Which of these 11 crystals that contain nickel has a density of 5.616 g/cm³, within 0.200 g/cm³? We calculate the density for one candidate at a time, using PBE in Quantum ESPRESSO 7.5.

The mean atomic mass is already known for every candidate. Here it is:

```
candidate          mean atomic mass (u)
FeNiF4 (Cmmm)                      31.8
Mn2CoNi (P2/m)                     56.9
InNiAgPd (P3m1)                    97.0
MnCoNiPt (Pmmm)                    91.9
GaNi3C (Pm-3m)                     51.6
AlNi (WC type)                     42.8
Fe2Ni3 (I4/mmm)                    57.6
Mn2Ni3Pd3 (P-4m2)                  75.7
AlFeNiRu (F-43m)                   60.6
NiRuSi2 (P4/mmm)                   54.0
NiPd3Si2Ge2 (Pm)                   72.4
```

Here is a helpful pattern from earlier results: among crystals that contain nickel, the mean atomic mass and the density mostly rise together. So we let the mean atomic mass guide our choice.

For MnCoNiPt, the first one we try, the density is 12.030 g/cm³.

The value is above the target. We move to a lower mean atomic mass and pick FeNiF4, with 31.8 u, which gives 4.380 g/cm³.

With a straight line through the last two results, the target should be at a mean atomic mass of about 41.5 u. Nearest to that among the rest is AlNi, at 42.8 u, which gives 5.656 g/cm³.

AlNi meets the target with 5.656 g/cm³, after three runs.